The aim was to find which of 10 crystals of three elements has a maximum zone-centre phonon frequency without LO shift of 165.8 cm⁻¹, within 10.0 cm⁻¹. Candidates were calculated one after another using PBEsol in VASP. The table below lists the volume per atom of each candidate, taken from earlier calculations.

```
candidate	structure	volume per atom (Å³)
Ti2SiGe	P-6m2	16.93
LiNbS2	P6_3/mmc	15.35
TiPtSn	half-Heusler	19.43
AlCuS2	I-42d	18.07
HfTiN	Pmn2_1	13.55
RbCaF3	cubic perovskite	17.52
ZrSnSe4	I-4	30.36
CaGe2Sn2	P-3m1	25.42
Ti3Cu2Mo	P4/mmm	14.48
NbMo2Si6	C222	13.60
```

Among crystals of three elements, a larger volume per atom mostly goes with a lower maximum zone-centre phonon frequency without LO shift, according to earlier results. We use this to guide the search. The first calculation, for Ti3Cu2Mo, gave 272.9 cm⁻¹. The last result exceeded the target. We therefore moved to a larger volume per atom and calculated TiPtSn (19.43 Å³), obtaining 217.4 cm⁻¹. The last two results define a straight line that reaches the target at a volume per atom of about 24.03 Å³. The nearest remaining candidate, CaGe2Sn2 with 25.42 Å³, gave 163.2 cm⁻¹. After three runs, CaGe2Sn2 gave 163.2 cm⁻¹, which meets the target of 165.8 cm⁻¹.